Goal: find the biaxial strain in the (0001) plane at which the volume per atom of VMoSe2S2 (P-6m2) is 18.18 Å³, give or take 0.04 Å³. The calculations are done with PBE+D3(BJ) in VASP 6.6.1. Runs can only be done at the following settings: -1.5, -0.75, 0, +0.75 and +1.5 %.

We start at −1.5 % and get 17.55 Å³.

Given that stretching a crystal usually gives it more volume, and with the last value too low, the search moves on to 0 %. That run gives 17.94 Å³.

A linear estimate based on the last two runs lands at about +0.92 %. The run at the nearest setting, +0.75 %, gives 18.15 Å³.

This falls inside the tolerance, so the search is finished.